Which shear strain between [110] and [001] brings the minimum optical phonon frequency of SrTiO3 (cubic perovskite) to 166.3 cm⁻¹, within 0.4 cm⁻¹? Rigid-ion Morse calculations in LAMMPS 22 Jul 2025 give the answer. Calculations can be done at 0, +0.75, +1.5 and +2.25 % and at no other settings.

The search starts at 0 %, which gives 169.3 cm⁻¹.

Because the first run already sits at the end of the available range and its result is too high, the search continues on the one remaining side with +1.5 %, which yields 163.8 cm⁻¹.

From the last two runs, a straight line points to about +0.82 %. Running at the nearest setting, +0.75 %, gives 166.6 cm⁻¹.

With this result inside the tolerance, the search is complete.

The runs described above are listed below in the order they were made.

| strain (%) | min. optical phonon at Γ (cm⁻¹) |
|---|---|
| 0 | 169.3 |
| 1.5 | 163.8 |
| 0.75 | 166.6 |